At which biaxial strain in the (001) plane does the minimum direct gap of SiO2 (C222_1) come to 5.47 eV, within 0.01 eV? We answer this with PBE calculations in the unnamed plane-wave code. The workflow supports runs at -2, -1, 0, +1 and +2 % and at no other settings.

To begin with, we calculate at 0 % and get 5.54 eV.
That is too high, and one run does not tell us which way to go, so we try a second run at +1 %. It gives 5.50 eV.
Drawing a straight line through the last two results puts the target at about +1.8 %. We run at +2 %, the closest setting available, and get 5.46 eV.
That is inside the tolerance for a target of 5.47 eV, so we stop after three runs.